For WMoSi4 (C2/m), the density of states near the Fermi level is to be brought to 0.378 states/eV per atom, within 0.040 states/eV per atom, by varying the thickness of a film with (100) faces. Calculations with PBE in CP2K supply the values. All structures had been relaxed with LDA before these calculations. Results can be obtained at 3.9, 7.8, 11.7 and 15.6 Å, but not at intermediate settings.

The first run, at 3.9 Å, gives 1.102 states/eV per atom.

A value too high at the extreme setting leaves settings on one side only. Of these, 11.7 Å comes next. Its result is 0.368 states/eV per atom. This meets the tolerance. The search is complete.